**CaBr2 (Pnnm): volume per atom against biaxial strain in the (100) plane**

Which biaxial strain in the (100) plane brings the volume per atom of CaBr2 (Pnnm) to 32.290 Å³, within 0.060 Å³? PBEsol calculations in VASP give the answer. Settings are limited to -2.4, -1.2, 0, +1.2 and +2.4 %.

The first run, at 0 %, gives 31.940 Å³. The current result is too low. This points to +2.4 %, because stretching a crystal usually gives it more volume, and the run at +2.4 % gives 32.535 Å³. A straight line through the two latest runs hits the target at about +1.4 %. At +1.2 %, the nearest available setting, the result is 32.253 Å³. The result is within tolerance, which ends the search after three runs.